The question is at which biaxial strain in the (110) plane the mean nearest-neighbour distance of TaW3 (Pm-3n) reaches 2.6184 Å, within 0.0020 Å. Calculations with EAM in LAMMPS 22 Jul 2025 provide the answer. Calculations are available only at -2, -1, 0, +1 and +2 %, so the search is confined to these settings.

The search begins at 0 %, where the value is 2.6312 Å.

Because stretching a crystal usually moves its atoms apart, a result that is too high points to the side of the range where -2 % lies, and the run at that setting gave 2.6035 Å.

A straight line through the last two results reaches the target at about -0.9 %. The nearest available setting is -1 %, which gives 2.6171 Å.

This is close enough to the target of 2.6184 Å, and the search ended after three runs.